Which biaxial strain in the (11-20) plane gives Al2AsP (R3m) the maximum zone-centre phonon frequency without LO shift I want

This page records a search for the biaxial strain in the (11-20) plane that brings the maximum zone-centre phonon frequency without LO shift of Al2AsP (R3m) to 448.02 cm⁻¹ (tolerance 2.00 cm⁻¹), using PBEsol in VASP. The only settings available for runs are -3.6, -2.4, -1.2 and 0 %.

First run: 0 %, result 416.34 cm⁻¹.

Since the starting setting was already an extreme one and the result was too low, I could only move in one direction. The next run, with -2.4 %, gives 437.72 cm⁻¹.

By a straight line through the two latest results the target lies at about -3.6 %. At -3.6 %, the closest available, I get 447.02 cm⁻¹.

This meets the target of 448.02 cm⁻¹ within the tolerance, and I stopped after three runs.

The table below lists every run from this page in the order they were done.

```
strain (%)  max. phonon at Γ, no LO shift (cm⁻¹)
0                                         416.34
-2.4                                      437.72
-3.6                                      447.02
```